This entry searches 15 crystals with the cubic Laves structure for a density of 4.647 g/cm³ within 0.300 g/cm³, calculating one candidate at a time by r2SCAN+SOC in the unnamed code.

I list the candidates with their mean atomic mass, which is known in advance.

```
candidate  mean atomic mass (u)
SrAl2                      47.2
BaRh2                     114.4
LaAl2                      64.3
SrPd2                     100.2
SrRh2                      97.8
YAl2                       47.6
ZrV2                       64.4
SrIr2                     157.4
BaAl2                      63.8
LaRh2                     114.9
HfZn2                     103.1
TaV2                       94.3
TaBe2                      66.3
HfV2                       93.5
HfMo2                     123.5
```

The choice is guided by a trend seen earlier for crystals with the cubic Laves structure. Where the mean atomic mass is higher, the density is mostly higher as well.

Beginning with HfV2, I get 9.653 g/cm³. Since the result lies above the target, I choose a candidate with a lower mean atomic mass. It is SrAl2 (47.2 u), and the result is 3.332 g/cm³. On a straight line through the last two results the target lies at a mean atomic mass of about 56.8 u, so I go to BaAl2, which comes nearest among the rest at 63.8 u. It yields 4.122 g/cm³. The linear estimate through the last two points is a mean atomic mass of 74.8 u. The nearest candidate still open is TaBe2, with 66.3 u. The result is 9.608 g/cm³. That is too high, so I turn to a crystal with a lower mean atomic mass: LaAl2, whose mean atomic mass is 64.3 u. It gives 4.766 g/cm³. This run settles the question. LaAl2 has a value of 4.766 g/cm³.